Among 11 crystals that contain nickel, the search looks for a density of states near the Fermi level of 0.381 states/eV per atom, within 0.007 states/eV per atom. Each candidate is calculated in turn with HSEsol in the unnamed code.

For each candidate, the mean nearest-neighbour distance from earlier calculations is as follows.

```
candidate          mean nearest-neighbour distance (Å)
NiMo (Pmma)                                      2.544
Zn2Ni6C (Fm-3m)                                  1.986
Zn2Ni5Cu (I4/mmm)                                2.476
Fe2NiPt5 (I4/mmm)                                2.689
NiRuSi2 (P4mm)                                   2.312
Al3NiCuRu (Amm2)                                 2.428
Ni6Cu2C (Fm-3m)                                  1.979
Al3NiCuPt (P4mm)                                 2.531
Al3NiCuRu (P4mm)                                 2.507
BaNiCu2 (R3m)                                    2.552
Al3NiCuRh (Amm2)                                 2.424
```

Earlier results show a pattern for crystals that contain nickel. Those with a larger mean nearest-neighbour distance mostly also have a higher density of states near the Fermi level, which guides the next pick. Calculated first, Al3NiCuRu (Amm2) has a density of states near the Fermi level of 0.365 states/eV per atom. Below the target. A larger mean nearest-neighbour distance is tried with Zn2Ni5Cu (2.476 Å), which gives 0.381 states/eV per atom. With this result the search is complete: this crystal meets 0.381 states/eV per atom.